# Choosing the isotropic strain for a target pressure in TaN (P6/mmm)

For TaN (P6/mmm), we search for the isotropic strain that gives a pressure of 2.9 GPa, with a tolerance of 1.0 GPa. The calculations use PBEsol in the unnamed plane-wave code. The available settings are -0.36, +0.47, +1.03 and +2.33 %. Nothing in between can be computed.

We start at +1.03 % and get -9.3 GPa. We know that compressing the lattice raises the pressure. With the current value too low, that points towards -0.36 %, and the run there gives 3.6 GPa. That is close enough to 2.9 GPa, and the search ends after two runs.